For BaAg2Se2 (I4/mmm), the biaxial strain in the (001) plane that gives a band gap of 1.23 eV, within 0.03 eV, is sought here with HSE06@PBE in GPAW. PBE was used beforehand to relax the crystal structures. Calculations can be carried out only at the following settings: -2, -1, 0, +1 and +2 %.

A first run at 0 % yields 1.36 eV. Too high so far. With only one run the direction is unknown, so -2 % is tried next and gives 1.63 eV.

From a linear estimate through the last two runs, the target lies near +1.0 %. The run at +1 %, the closest available, gives 1.23 eV. Here the result falls within the tolerance, which concludes the search.